The task: among 13 crystals of space group P-3m1 that contain oxygen, find one with a density of 4.895 g/cm³, within 0.080 g/cm³. Each candidate takes a MACE-MPA-0 calculation in MACE 0.3.16, run one after another. This table lists the known mean atomic mass of each candidate.

```
candidate	mean atomic mass (u)
NaAlGaAgO4	36
Y2PTe2O	80
MgNiO2	29
GaInFe2O6	39
Mn2CdSiO6	35
Hf3SnPb2O9	81
Ti3SbO2	50
Y3Al2GaO9	36
LaScO3	46
Li2Mg2Pb2O5	51
YScFe2O6	34
GdSc2InO6	46
GaIn3Cu4O8	50
```

Earlier results show a rule for crystals of space group P-3m1 that contain oxygen: if the mean atomic mass is higher, the density is mostly higher too. The choice follows this rule.

Starting with Y2PTe2O, we get a density of 6.135 g/cm³. This lies above the target. A crystal with a lower mean atomic mass comes next, namely Li2Mg2Pb2O5 (51 u), and the result is 6.839 g/cm³. This is a step in the wrong direction: Li2Mg2Pb2O5 breaks the rule of thumb. More than mean atomic mass matters here, and we keep looking. To come down, we choose MgNiO2, whose mean atomic mass is lower, at 29 u. Its result is 4.934 g/cm³. So this is the crystal we wanted, found after three runs.